The aim is to find the pressure at which LiZnAuSn (F-43m) has a volume per atom of 16.446 Å³ (tolerance 0.060 Å³). Calculations were run with PET-OMAD-S in UPET. The available settings are limited to 0, 1.5, 3, 4.5 and 6 GPa.

At 0 GPa, the starting point, the result is 17.075 Å³.

It is known that pressure lowers the volume per atom. As the value at this point was too high, 1.5 GPa was chosen next and returned 16.738 Å³.

From a linear estimate the target should lie at roughly 2.8 GPa. The run is made at 3 GPa, the closest available setting, and returns 16.439 Å³.

The value is accepted, being within the tolerance, and the search ends.